Selection from crystals of three elements for a given density

Search among 14 crystals of three elements for a density of 3.3 g/cm³ within 0.2 g/cm³, calculating one candidate at a time with PBE in VASP.

The candidates, with mean atomic mass as already known:

| candidate | structure | mean atomic mass (u) |
|---|---|---|
| WSiGe4 | P6/mmm | 83.7 |
| Sc4InSb | P4/mmm | 69.4 |
| Ga2GeSe2 | R-3m | 74.0 |
| LaPdSb4 | P4/mmm | 122.1 |
| TaAu3P | Pm-3m | 160.6 |
| Zr6RuGe | Fm-3m | 90.1 |
| Be2CoO3 | P6/mmm | 20.8 |
| KSb2O5 | P6/mmm | 45.3 |
| Ga2InP3 | I4/mmm | 57.9 |
| SrAlO4 | P2/c | 29.8 |
| ZnBe3Te4 | P-43m | 75.4 |
| Al3BP4 | Pmn2_1 | 27.0 |
| BeSn2S3 | P-62m | 57.1 |
| GaSn4S3 | P4/nmm | 80.1 |

In earlier results for crystals of three elements, the density is mostly higher when the mean atomic mass is higher. This is used to pick candidates.

First candidate: GaSn4S3, density 5.1 g/cm³. This is too high, so a crystal with a lower mean atomic mass is taken next: BeSn2S3, whose mean atomic mass is 57.1 u. It gives 4.6 g/cm³. To bring the result down, SrAlO4 was tried, having a lower mean atomic mass of 29.8 u. It gives 3.4 g/cm³. It is within tolerance, so this is the crystal sought.